We seek the biaxial strain in the (001) plane at which NaHO (P2_1/m) has a volume per atom of 10.719 Å³ (tolerance 0.030 Å³). The volume per atom is calculated with PBEsol, using the unnamed plane-wave code. We may carry out runs at -2, -1, 0, +1 and +2 % and at no intermediate or additional settings.

A first calculation at 0 % yields 10.402 Å³. The current result is too low. Given that stretching a crystal usually gives it more volume, +1 % is the sensible next choice, and it yields 10.552 Å³. A linear estimate from the last two runs puts the target near +2.1 %. We take the closest setting, +2 %, and obtain 10.707 Å³. That is close enough to the target, so we stop here.